Finding a given static permittivity among crystals that contain carbon

Calculations with PBEsol in VASP 6.6.1 are used, one candidate at a time, to find which of 13 crystals that contain carbon reaches a static permittivity of 6.51, allowing 0.40.

Earlier calculations give the minimum direct gap of each candidate, as listed in the table below.

```
candidate	minimum direct gap (eV)
Al5C3N (P6_3/mmc)	2.051
Si3CO8 (C2)	5.837
BC2N (P222_1)	1.992
Mg2C3 (Pnnm)	2.596
Be2C (antifluorite)	4.102
B2CS (R3m)	2.782
LiGaC (half-Heusler)	1.917
LiCNO (R3m)	4.808
SiSnC2 (P-4m2)	2.010
K2ZnC2O6 (R-3m)	2.877
MgCN2 (I-42d)	4.342
CaCN2 (I-42d)	3.641
SiC (zinc blende)	4.443
```

Within crystals that contain carbon, previous results suggest that a larger minimum direct gap usually comes with a lower static permittivity, so the minimum direct gap serves as a guide.

Starting with K2ZnC2O6, the calculation gives 8.67.

As the result is too high, the search moves to a larger minimum direct gap and takes CaCN2 (3.641 eV), which comes out at 6.15.

This result lies within the tolerance, and the crystal is the one sought.